Runs with PBEsol in VASP are to find the strain along [010] under uniaxial stress at which the density of FeCoNiPt (Pmmm) is 12.78 g/cm³, within 0.01 g/cm³. The settings are limited to -2, -1, 0, +1 and +2 %.

Beginning at 0 %: 12.85 g/cm³. Value too high. Because stretching a crystal usually lowers its density, the search moves to +1 %. Result: 12.81 g/cm³. A straight line through the last two results points to about +1.8 %. +2 % is the nearest setting and gives 12.78 g/cm³. The target of 12.78 g/cm³ is met within tolerance, so the search stops here.